The aim is to find which of 12 crystals that contain titanium has a Debye temperature of 713.0 K, within 20.0 K. The Debye temperature is calculated for one candidate at a time with PET-OMat-S in UPET. For each candidate, the mean atomic mass is available in advance:

```
candidate      structure  mean atomic mass (u)
MgTiSe3              R-3                  61.8
Ti2VCN2             Immm                  31.1
TiTaW2            P4/mmm                 149.1
TiNiSi      half-Heusler                  44.9
ZrHf6TiN8          Fm-3m                  82.6
Ti2CuMo          Heusler                  63.8
TiTaVB3             Imm2                  52.0
ZrTiCo4Si4          C2/m                  48.7
Ti2AlGa             Cmmm                  48.1
TiCo2Mo             Cmmm                  65.4
Zr2Ti3N5            C2/m                  39.6
Ti2VCN2             I4mm                  31.1
```

The candidates are crystals that contain titanium. For such crystals that contain titanium, earlier results link a higher mean atomic mass with a lower Debye temperature in most cases. The choice relies on this link. The first candidate is Ti2VCN2 (Immm), with a Debye temperature of 870.0 K. Since the value is above the target, a crystal with a higher mean atomic mass is chosen next. This is TiTaVB3 (52.0 u), which gives 553.1 K. Fitting a straight line to the last two points gives a target mean atomic mass near 41.5 u. Zr2Ti3N5, with 39.6 u, is the nearest candidate left and gives 701.2 K. The value falls inside the tolerance. This is the crystal the search was for.